# A target formation energy among crystals of space group Cm that contain phosphorus

The goal is to find, among 13 crystals of space group Cm that contain phosphorus, one with a formation energy of -0.2383 eV/atom to within 0.0400 eV/atom. We compute the formation energy candidate by candidate, using PBEsol in Quantum ESPRESSO. The table below lists the volume per atom of each candidate, known from earlier calculations.

```
candidate   volume per atom (Å³)
Al3GaP4                     20.4
AsP2N5                      10.2
Al5GaAs2P4                  21.2
In6SbAs3P2                  28.2
Ga6SbAs3P2                  22.6
Ta3Nb2P5                    15.5
Al6SbAs3P2                  22.9
Al5BP6                      18.7
AlGaSbP                     24.2
Al3SbAsP                    23.9
Ga2InP3                     21.7
Zr2Hf4P5C                   16.7
AlGaAsP                     21.5
```

We can lean on earlier results here. For crystals of space group Cm that contain phosphorus, a larger volume per atom mostly comes with a higher formation energy. The search opens with Al6SbAs3P2, with a formation energy of -0.4143 eV/atom. The result lies below the target. The next candidate therefore has a larger volume per atom, namely AlGaSbP at 24.2 Å³, and gives -0.2419 eV/atom. So the search is over, since this crystal is the one being looked for.